This section searches for the share of Ge replaced by Si that gives NbCoGe (half-Heusler) a density of 7.63 g/cm³, with a tolerance of 0.07 g/cm³. All runs use revTPSS, as implemented in VASP. Calculations are available only at 0, 25, 50, 75 and 100 %.

The first run, at 0 %, gives 8.36 g/cm³. With the extreme setting already giving too high a value, only settings in one direction are left to test. Next is 50 %, with a result of 7.63 g/cm³. This run is within the tolerance, and the search concludes after two runs.